**Determination of the biaxial strain in the (001) plane that sets the mean nearest-neighbour distance of Hf2SiGeO8 (I-4)**

For Hf2SiGeO8 (I-4), the biaxial strain in the (001) plane is varied until the mean nearest-neighbour distance equals 1.8119 Å within 0.0007 Å. Each run uses SevenNet-0 in SevenNet 0.13.0. The settings at which a run can be performed are 0, +0.5, +1 and +1.5 %, and no intermediate values are available.

The first run, at 0 %, gives 1.7976 Å. So far the result is too low. It is known that stretching a crystal usually moves its atoms apart. The next setting is therefore +1 %, and it yields 1.8069 Å. The last two runs define a straight line that meets the target at about +1.54 %. At +1.5 %, the nearest setting available, the result is 1.8116 Å. The value is within the tolerance. The search ends.